## Adjusting pressure to reach a target volume per atom in NbWSi3Ge (Cm)

This search looks for the pressure that brings the volume per atom of NbWSi3Ge (Cm) to 14.18 Å³ within 0.03 Å³. All runs use PBEsol in CP2K. For now, the runs are limited to the settings 0, 2, 4 and 8 GPa.

A first run at 0 GPa comes out at 14.46 Å³. So far the result is too high. It is known that pressure lowers the volume per atom. Following this, the search moves to 2 GPa and obtains 14.31 Å³. A straight line through the last two runs reaches the target at about 3.7 GPa. The nearest available setting is 4 GPa, which gives 14.17 Å³. Here the result falls within the tolerance around the target 14.18 Å³, and the search ends.